Locating a crystal with a specified band gap among crystals that contain selenium

Among 10 crystals that contain selenium, a crystal with a band gap of 1.41 eV, within 0.02 eV, was sought. Candidates were calculated one after another with G0W0@PBE in ABINIT 10.8.3. Relaxation of the crystal structures had been carried out beforehand with r2SCAN+D3(BJ). The following table lists the known mean atomic mass of each candidate.

| candidate | structure | mean atomic mass (u) |
|---|---|---|
| WMoSe2S2 | Pm | 83.6 |
| ZrSe2 | CdI2 type | 83.1 |
| ZrSnSe4 | P-3m1 | 87.6 |
| HfSnSe2S2 | P-3m1 | 86.5 |
| Mo2TeSeS2 | P3m1 | 77.1 |
| InSe | C2/m | 96.9 |
| W2Te2SeS | P3m1 | 122.3 |
| HfSnSe4 | P-3m1 | 102.2 |
| SnSe2 | P6_3mc | 92.2 |
| HgSe | P3_221 | 139.8 |

Previous results for crystals that contain selenium indicated that the mean atomic mass and the band gap mostly rose together, with a higher mean atomic mass usually meaning a larger band gap. This informed the selection. First, WMoSe2S2 was calculated, with a result of 1.31 eV. To bring the value up, the search moved to a higher mean atomic mass: SnSe2, with 92.2 u, gave 1.02 eV. For SnSe2 the result went the wrong way, which showed that the mean atomic mass alone did not determine the outcome. The search was nevertheless continued. As the result lay below the target, W2Te2SeS was taken next for its higher mean atomic mass of 122.3 u, and it gave 0.95 eV. The calculation for W2Te2SeS did not follow the rule of thumb and led away from the target, so the mean atomic mass was not the only factor. Further candidates were then tried. To bring the value up, the search moved to a higher mean atomic mass: HgSe, with 139.8 u, gave 1.40 eV. This crystal therefore matched the target of 1.41 eV, and the search was complete after four runs.